**Identifying, among crystals with the Heusler structure, a crystal with a specified Debye temperature**

To find a crystal with a Debye temperature of 476.84 K, within 10.00 K, among 14 crystals with the Heusler structure, the candidates are calculated successively with PBEsol in Quantum ESPRESSO 7.5. The volume per atom of each candidate is known from earlier calculations and is listed below.

| candidate | volume per atom (Å³) |
|---|---|
| AlGaRu2 | 13.3 |
| LiIn2Rh | 16.5 |
| Ti2FeCo | 12.6 |
| ScInCu2 | 15.7 |
| TiNbMo2 | 15.8 |
| VAlFe2 | 11.2 |
| V2WMo | 14.1 |
| ScAlAu2 | 17.2 |
| VInFe2 | 12.7 |
| TiTaNb2 | 17.2 |
| YAlAg2 | 19.1 |
| TiInCu2 | 14.6 |
| ScAlPd2 | 15.6 |
| VGaFe2 | 11.2 |

Previous results for crystals with the Heusler structure indicate that the Debye temperature is mostly lower where the volume per atom is larger. This relation informs the selection.

For VGaFe2, the first candidate, the calculation yields 585.32 K.

Being too high, this value points to a crystal with a larger volume per atom. AlGaRu2, with 13.3 Å³, is calculated next and gives 483.58 K.

This identifies the crystal sought, and the search concludes after two runs.